## Finding the pressure that gives Ti2VCu3 (P3m1) a target change in volume per atom

We ask at which pressure the change in volume per atom of Ti2VCu3 (P3m1) reaches -2.4 %, within 0.2 %, and answer with LDA calculations in VASP. Runs are available at 2, 4, 6 and 8 GPa and at no other setting.

At 6 GPa, the first calculation yields -3.6 %. This is too low, and one run does not show which way to go, so we try 8 GPa next. It gives -4.6 %.

From the last two runs, a linear estimate puts the target at about 3.6 GPa. The run at 4 GPa, the nearest available setting, returns -2.4 %. The result lies within the tolerance, which ends the search after three runs.

The table that follows summarizes the runs above, ordered as we make them.

| pressure (GPa) | change in volume (%) |
|---|---|
| 6 | -3.6 |
| 8 | -4.6 |
| 4 | -2.4 |